I want to find which of 13 crystals that contain calcium has a volume per atom of 35.93 Å³, within 0.60 Å³. I calculate the volume per atom one candidate at a time with PBEsol in SIESTA.

The candidates and their mean atomic masses, which are already known:

| candidate | structure | mean atomic mass (u) |
|---|---|---|
| CaAuSb | P6_3/mmc | 119.6 |
| CaCd2Sb2 | P-3m1 | 101.7 |
| Ca2SnPbO6 | P4/mmm | 50.2 |
| CaSi | Cmcm | 34.1 |
| CaMoO3 | Cmcm | 36.8 |
| Ca2SnPBr3 | P4/mmm | 67.1 |
| CaC2 | P-1 | 21.4 |
| CaAl2Si2 | P-3m1 | 30.0 |
| Na2CaSiO4 | I-42m | 22.3 |
| Ca2CoCl2O2 | I4/mmm | 34.6 |
| CsCaBr3 | cubic perovskite | 82.5 |
| CaMgMo2Se8 | I-4 | 74.0 |
| CaMg2As2 | P-3m1 | 47.7 |

Among crystals that contain calcium, a higher mean atomic mass has mostly gone with a larger volume per atom in earlier results, so I let that guide which candidate to try.

The first run, on CaAl2Si2, gives 20.64 Å³. To bring the value up I go to a higher mean atomic mass: CsCaBr3 at 82.5 u gives 35.72 Å³. I stopped here, since this crystal fits the target of 35.93 Å³.